**Finding the strain along [001] under uniaxial stress at which LuYSi2O7 (C2) reaches a target uniaxial stress**

To find the strain along [001] under uniaxial stress that brings the uniaxial stress of LuYSi2O7 (C2) to 1.9 GPa (tolerance 0.2 GPa), we ran a series of TPSS calculations in VASP 6.6.1. Only the settings -1.6, -0.8, +0.8 and +1.6 % are accessible in the present set of runs.

At -0.8 %, the initial calculation yields -1.0 GPa.
At this stage the result was too low. It is known that more stretching needs more tensile stress, so +0.8 % was chosen next, giving 1.0 GPa.
From a straight line through the two most recent points, the target lies at roughly +1.52 %. At +1.6 %, the closest setting available, we obtain 2.0 GPa.
This lies within the tolerance, and the search for 1.9 GPa ended after three runs.